To find a crystal with a Debye temperature of 166.19 K, within 3.00 K, among 9 crystals of space group P3m1 that contain selenium, the candidates are calculated successively with PBEsol in GPAW. The following table lists the candidates together with their known mean atomic mass.

```
candidate    mean atomic mass (u)
Cd3Hg3Se5S                 113.83
Zn2Cd2Te3Se                102.17
Zn3CdSe4                    78.05
Mg3HgSe2S2                  61.95
Zn3Te2Se                    88.39
Hg4Se3S                    133.92
Cd2TeSe                    107.85
ZnCdSeS                     72.21
Cd2SeS                      83.96
```

For crystals of space group P3m1 that contain selenium, earlier results suggest that a higher mean atomic mass usually accompanies a lower Debye temperature, and the candidates are chosen with this in mind.

1. The search begins with Zn2Cd2Te3Se, whose Debye temperature is calculated to be 186.63 K.
2. Being too high, this value points to a crystal with a higher mean atomic mass. Cd3Hg3Se5S, with 113.83 u, is calculated next and gives 161.68 K.
3. A linear estimate from the last two results suggests a mean atomic mass of roughly 111.72 u. Among the candidates left, Cd2TeSe (107.85 u) is nearest, and its calculation yields 168.01 K.

This crystal thus satisfies the criterion, and the search ends here.